Mean nearest-neighbour distance of Ga2CuAuO4 (P-6m2) as a function of pressure

At which pressure does the mean nearest-neighbour distance of Ga2CuAuO4 (P-6m2) reach 1.9299 Å, within 0.0010 Å? Calculations with PBEsol in VASP answer this. Runs are available only at 0, 3, 6 and 9 GPa.

The first run, at 0 GPa, gives 1.9476 Å. So far the value was too high. The next setting, 6 GPa, lies on the side indicated by the fact that pressure usually brings the atoms closer together. Its result was 1.9296 Å.

The value is close enough to the target, so no further run is needed. The search took two runs. By interpolation, the value of exactly 1.9299 Å corresponds to about 5.90 GPa.